The target is a net spin moment per atom of 0.729 μB, with a tolerance of 0.040 μB, and the candidates are 13 films with (100) faces. Their net spin moment per atom is calculated one by one with r2SCAN in VASP. All structures entering these calculations had previously been relaxed with PBE. The following table collects the density of states near the Fermi level of every candidate, taken from earlier calculations.

```
candidate          crystal structure                     film  DOS within 0.2 eV of the Fermi level (states/eV per atom)
Na2Fe2SnAs(100)                    –   8 Å, Sn at the surface                                                       0.50
CrP(100)                        Pnma                    8.0 Å                                                       0.62
Co3Ni2RhIr2(100)                   –  10 Å, Rh at the surface                                                       0.99
LiFeAs(100)                   P4/nmm                    7.6 Å                                                       0.45
Fe2CoNi2(100)                      –   7 Å, Co at the surface                                                       0.90
Ni4Pt3(100)                     C2/m                   16.0 Å                                                       0.80
Fe2Ni2Pd(100)                      –   7 Å, Pd at the surface                                                       0.80
Ni3Pd2(100)                     C2/m                    3.7 Å                                                       0.99
CaTiBePb2(100)                P4/nmm                    9.0 Å                                                       0.33
YMnAs2(100)                   P4/nmm                    7.7 Å                                                       0.52
Al3Co5Cu5Sn2(100)                  –   7 Å, Sn at the surface                                                       0.59
AlCo3Ni2Ir2(100)                   –  10 Å, Al at the surface                                                       0.92
Co3Ni2PtIr2(100)                   –  10 Å, Pt at the surface                                                       0.93
```

The choice was guided by a trend seen in earlier results for films with (100) faces, namely that a higher density of states near the Fermi level mostly comes with a larger net spin moment per atom. The search begins with YMnAs2(100), for which the calculation gives 0.645 μB. As this is below the target, the next candidate is Al3Co5Cu5Sn2(100), whose density of states near the Fermi level of 0.59 states/eV per atom is higher. Its calculation yields 0.487 μB. With Al3Co5Cu5Sn2(100), the result moved in the direction opposite to the one suggested by the density of states near the Fermi level. The rule of thumb is thus only approximate, and the search proceeds. With the result too low, CrP(100) is chosen next for its higher density of states near the Fermi level of 0.62 states/eV per atom. It gives 0.748 μB. This crystal is therefore the one that was sought, found after three runs.